To find the pressure at which the mean nearest-neighbour distance of HgS (P3_221) comes to 2.3729 Å (within 0.0009 Å), I ran HSE06+D3 calculations in VASP 6.6.1. Keep in mind that calculations could only be done for 0, 0.5, 1, 1.5 and 2 GPa.

I began at 1.5 GPa and got 2.3805 Å. To see which way to go from a value that is too high, a second run at 1 GPa is needed. It gives 2.3756 Å.

The last two results, joined by a straight line, hit the target at roughly 0.72 GPa. So next is 0.5 GPa, giving 2.3709 Å. The search ends without a match. Results for 0.5 GPa and 1 GPa bracket 2.3729 Å, yet both miss the tolerance. Of the two, 0.5 GPa is closer (2.3709 Å). A linear estimate puts the target at about 0.71 GPa.